Screening crystals that contain carbon for a target minimum direct gap

This search covers 11 crystals that contain carbon. The aim is a minimum direct gap of 3.34 eV, within 0.20 eV, calculated with HSE06@PBE in GPAW 26.7.0, one crystal after another. The structures come from an earlier relaxation with PBEsol, a different method from the one used here. The table below gives the mean atomic mass, known in advance, for each candidate.

| candidate | structure | mean atomic mass (u) |
|---|---|---|
| BC2N | P222_1 | 12 |
| Pb2CO6 | C2 | 58 |
| Al2CS | R3m | 25 |
| Cs4AuRhC4 | P-3m1 | 88 |
| ZnCO3 | R-3c | 25 |
| SrHfCO | P3m1 | 74 |
| SrCN2 | R-3m | 32 |
| K2SiSnCO7 | P2_1/m | 29 |
| Ge3CO8 | Cmmm | 30 |
| K2PtC2 | P-3m1 | 59 |
| Si5GeC6 | P3m1 | 24 |

Earlier results for crystals that contain carbon show that those with a higher mean atomic mass mostly have a smaller minimum direct gap. This guides the choice of candidates.

The calculation for SrHfCO, our first pick, gives 2.54 eV. Since the value is too low, we try K2PtC2, which has a lower mean atomic mass (59 u). Result: 1.67 eV. This does not fit the rule of thumb: K2PtC2 lands further from the target. Other things besides the mean atomic mass matter, so we keep searching. Since the value is too low, we try Ge3CO8, which has a lower mean atomic mass (30 u). Result: 2.59 eV. Below target, so a lower mean atomic mass is next: Al2CS (25 u) gives 2.73 eV. The result lies below the target. Next is BC2N, whose mean atomic mass is lower (12 u), and it yields 3.39 eV. This crystal is the one the search looks for, so it stops here.